Target: a substitution energy of 6.2 eV, within 0.3 eV. Candidates: 8 point defects in crystals that contain molybdenum. Method: r2SCAN+rVV10 in the unnamed code, one calculation at a time.

From earlier calculations, the change in volume per atom is known for every candidate. It is listed below.

| candidate | crystal structure | defect | change in volume (%) |
|---|---|---|---|
| PtMo3 | Pm-3n | Co-doped, cell of 32 atoms | -0.68 |
| RuMo | WC type | Cr-doped, cell of 36 atoms | -0.71 |
| WMoS4 | P-3m1 | P-doped, cell of 48 atoms | -0.46 |
| NiMoO4 | P2/c | Cr-doped, cell of 24 atoms | -0.28 |
| ReMo3S8 | Pmm2 | Bi-doped, cell of 24 atoms | 4.92 |
| MoO3 | P2_1/m | N-doped, cell of 32 atoms | 0.36 |
| MoP | WC type | Pb-doped, cell of 36 atoms | 3.38 |
| Mo3Se4 | R-3 | Ti-doped, cell of 28 atoms | 1.05 |

The choice rests on earlier results for point defects in crystals that contain molybdenum. In these, the change in volume per atom and the substitution energy mostly rise together.

The first candidate is Ti-doped Mo3Se4. Its substitution energy comes out at -1.6 eV.

The last result is too low. So a crystal with a larger change in volume per atom is next: Bi-doped ReMo3S8, with 4.92 %. It gives 6.0 eV.

That is close enough to 6.2 eV. This crystal is the answer.